The search seeks, among 13 crystals that contain germanium, one with a formation energy of −0.4668 eV/atom to within 0.1000 eV/atom, calculating each candidate in turn with PBE in ABINIT.

The table lists the known mean atomic mass of every candidate.

```json
[
  {"candidate": "Li2GeTeO6", "structure": "R3", "mean atomic mass (u)": 31.0},
  {"candidate": "ZrTiGe2O6", "structure": "P4mm", "mean atomic mass (u)": 38.0},
  {"candidate": "Sc2GeTe2Se2", "structure": "I-4m2", "mean atomic mass (u)": 82.2},
  {"candidate": "Co2NiGe6", "structure": "P-3m1", "mean atomic mass (u)": 68.0},
  {"candidate": "RhGe", "structure": "NiAs type", "mean atomic mass (u)": 87.8},
  {"candidate": "ZrGeO4", "structure": "P4/nbm", "mean atomic mass (u)": 38.0},
  {"candidate": "Ti2GeO6", "structure": "C2", "mean atomic mass (u)": 29.4},
  {"candidate": "CsGeBrCl2", "structure": "Cm", "mean atomic mass (u)": 71.3},
  {"candidate": "Ge5Te3SeS", "structure": "I4mm", "mean atomic mass (u)": 85.7},
  {"candidate": "GeSn", "structure": "NiAs type", "mean atomic mass (u)": 95.7},
  {"candidate": "SiGe2Sn3O12", "structure": "P2", "mean atomic mass (u)": 40.1},
  {"candidate": "Ge2SnN4", "structure": "P2_1/m", "mean atomic mass (u)": 45.7},
  {"candidate": "SiGeSn2", "structure": "Pmm2", "mean atomic mass (u)": 84.5}
]
```

Earlier results for crystals that contain germanium show that those with a higher mean atomic mass mostly have a higher formation energy, which guides the choice of candidates.

Starting with GeSn, the result is 0.1979 eV/atom. The value is too high. Sc2GeTe2Se2 is calculated next, because its mean atomic mass of 82.2 u is lower. The result is −0.9491 eV/atom. From the last two results, a linear estimate gives a mean atomic mass of about 87.9 u. The closest candidate left is RhGe (87.8 u), which gives −0.4540 eV/atom. It is thus the crystal sought, found after three runs.